# Adjusting biaxial strain in the (0001) plane to reach a given mean nearest-neighbour distance in Zn2TeS (R3m)

The biaxial strain in the (0001) plane that brings the mean nearest-neighbour distance of Zn2TeS (R3m) to 2.4172 Å ± 0.0010 Å is sought, using PBEsol in Quantum ESPRESSO 7.5. Permitted settings for the runs are 0, +0.75, +1.5 and +2.25 %. Intermediate values are not available.

The search begins at 0 %, with a result of 2.3974 Å. The value is too low. Since stretching a crystal usually moves its atoms apart, the next run uses +0.75 %, which gives 2.4043 Å.

The last two runs, joined by a straight line, meet the target at roughly +2.15 %. The next run is at +2.25 %: 2.4167 Å. With this result inside the tolerance, the search ends. It took three runs.